# Screening crystals that contain titanium by maximum zone-centre phonon frequency without LO shift

Goal of this workflow: among 13 crystals that contain titanium, find one whose maximum zone-centre phonon frequency without LO shift is within 20 cm⁻¹ of 281 cm⁻¹. The candidates are calculated one at a time in UPET at the PET-OMat-S level.

For reference, the candidates and their bulk moduli from earlier calculations are:

| candidate | structure | bulk modulus (GPa) |
|---|---|---|
| ZrTi3Si4 | Cmc2_1 | 142.2 |
| Ti3Al2Ni3 | Pm | 128.0 |
| Ti2ZnSi | Pmmm | 124.0 |
| TiNb2Si6 | C222 | 161.2 |
| Ti3CrN4 | P-6m2 | 258.5 |
| Ti2Mo2CN | Imm2 | 184.1 |
| TiAl6W | C2/m | 123.4 |
| Ti2ZnPd | P4mm | 125.0 |
| HfTiGe2 | R-3m | 106.0 |
| Ti6CrAlC4 | P-6m2 | 181.0 |
| TiMoSi | P-62m | 184.5 |
| Ti3NbO8 | Immm | 207.8 |
| TiMoSi3Ge | Amm2 | 156.6 |

In earlier results for crystals that contain titanium, the maximum zone-centre phonon frequency without LO shift was mostly higher where the bulk modulus was higher. We use that to pick the next candidate.

Our first calculation is for Ti2ZnSi, with a result of 325 cm⁻¹. That is too high, so we move to a crystal with a lower bulk modulus: HfTiGe2, at 106.0 GPa. It gives 271 cm⁻¹. This is the crystal we were looking for, and the search ends here.